Task: search 14 crystals that contain selenium for an effective electron mass of 1.7 mₑ within 0.1 mₑ, running rVV10 in the unnamed code for one candidate at a time.

From earlier calculations, the candidates have the following values of band gap.

```
candidate    structure  band gap (eV)
Sc4Te5Se            Cm          0.406
WMo3Se8          P-6m2          0.789
GaInSeS2        Cmc2_1          0.938
MgSc2Se4          R-3m          1.421
Bi4Se3S3            Pm          1.049
Th2Se3S3            Pm          1.347
CdAsSe3            R-3          0.484
H4SeCN2       P2_12_12          2.497
Pb2SeS            Amm2          0.684
H4SeCN2        P-42_1m          3.111
Se2C              Pa-3          2.141
MoSe2         P6_3/mmc          0.787
Bi4Te2Se3S          Pm          0.581
Ge2SnPbSe3S         Cm          0.732
```

For crystals that contain selenium, earlier results show that those with a larger band gap mostly have a larger effective electron mass, so the choice follows band gap. Candidate 1 is Pb2SeS, which gives 0.1 mₑ. This is too low, so a crystal with a larger band gap comes next: H4SeCN2 (P2_12_12), with a band gap of 2.497 eV. It gives 1.2 mₑ. Since the value is too low, H4SeCN2 (P-42_1m) follows, its band gap being larger at 3.111 eV. It yields 1.8 mₑ. This crystal meets the tolerance and ends the search.